# GaInN2 (R-3m): finding the strain along [0001] under uniaxial stress that gives a chosen elastic constant C11

We seek the strain along [0001] under uniaxial stress at which the elastic constant C11 of GaInN2 (R-3m) comes to 327.95 GPa, within 0.70 GPa. Each run is a calculation with PBEsol in Quantum ESPRESSO 7.5. The available runs are limited to 0, +1, +2 and +3 %.

We begin at 0 %. The result is 335.55 GPa. With the first run at the edge of the range and its value too high, one side of the range is closed. The next run is at +1 %. Its value is 332.59 GPa. By a linear estimate, the target lies at about +2.6 %. The closest setting we can use is +3 %, which gives 321.79 GPa. The last two runs define a straight line. It meets the target at roughly +1.9 %, so the next run is at +2 %. The value is 327.53 GPa. This meets the target of 327.95 GPa within the tolerance. The search stops after four runs.

The complete sequence of runs is given in the table that follows. Each row corresponds to one run, in chronological order.

| strain (%) | C11 (GPa) |
|---|---|
| 0 | 335.55 |
| 1 | 332.59 |
| 3 | 321.79 |
| 2 | 327.53 |